# Adjusting strain along [0001] under uniaxial stress to bring In2S3 (R-3c) to a target band gap

Question: at which strain along [0001] under uniaxial stress does the band gap of In2S3 (R-3c) reach 0.388 eV, within 0.004 eV? I answer it with PBEsol calculations in VASP. My calculations are restricted to -0.75, 0, +0.75 and +1.5 %, so the answer has to come from those runs.

First run at 0 %: 0.448 eV. Too high, and the direction is unknown after one run. Second run at +1.5 %: 0.387 eV. This is close enough to 0.388 eV, and the search ends.